Using PBEsol in VASP, candidates from 14 crystals of space group P-3m1 are calculated in turn to find a formation energy of -1.367 eV/atom, within 0.100 eV/atom.

From earlier calculations, mean nearest-neighbour distance for each candidate is as follows.

```
candidate     mean nearest-neighbour distance (Å)
TaNb2P3                                      2.51
MgNi2O3                                      2.08
Cd3Ag2Au3Pd4                                 2.75
ZrCu2P2                                      2.35
TlIr2Sn2                                     2.70
AlGa2F9                                      1.84
NiPd                                         2.50
Fe3Pd                                        2.57
Li2ScInO4                                    1.87
YbGdAl2O6                                    1.93
CoCu2Pd3Sn6                                  2.62
TiNbN2                                       2.15
NaLi2LaP2                                    2.67
ZnCu2SiO4                                    1.85
```

In crystals of space group P-3m1, mean nearest-neighbour distance is a useful guide, since earlier results mostly pair a larger mean nearest-neighbour distance with a higher formation energy.

A first calculation for AlGa2F9 gives -2.927 eV/atom.

Since the value is too low, ZrCu2P2 is tried next for its larger mean nearest-neighbour distance of 2.35 Å. It gives -0.728 eV/atom.

A straight line through the last two results puts the target at a mean nearest-neighbour distance of about 2.20 Å. Of those left, TiNbN2 comes nearest (2.15 Å) and gives -1.431 eV/atom.

Close enough to -1.367 eV/atom, so this crystal is the one looked for.